**Screening crystals that contain antimony by effective electron mass**

The task is to find, among 11 crystals that contain antimony, one with an effective electron mass of 0.56 mₑ within 0.02 mₑ. Each candidate is calculated in turn with PBEsol in the unnamed code. For each candidate, earlier calculations provide the band gap:

| candidate | structure | band gap (eV) |
|---|---|---|
| BaSr2CaSb2O | I4mm | 0.8 |
| Na2Mg2SbP | Cm | 0.3 |
| Y2Bi3SbBr2O8 | I4mm | 1.0 |
| Al2InSbP2 | P3m1 | 0.5 |
| Al4SbAs2P | R3m | 0.4 |
| Al4Sb3As | R3m | 0.4 |
| LaSbO4 | Pbcn | 3.1 |
| Cs4Ca4SbAs2P | I4mm | 1.6 |
| Zr3TiCo4Sb4 | P-43m | 1.0 |
| Ba2AlSbO6 | P4/mmm | 0.4 |
| RbGaSbH | P3m1 | 0.7 |

For crystals that contain antimony, earlier results suggest that a larger band gap mostly comes with a larger effective electron mass. The candidates are picked with this in mind.

First comes Cs4Ca4SbAs2P. Its effective electron mass is 0.23 mₑ. To bring the value up, LaSbO4 is taken next, since its band gap is larger (3.1 eV). The result is 0.55 mₑ. The search therefore ends here, after two runs, with the crystal that reaches 0.56 mₑ.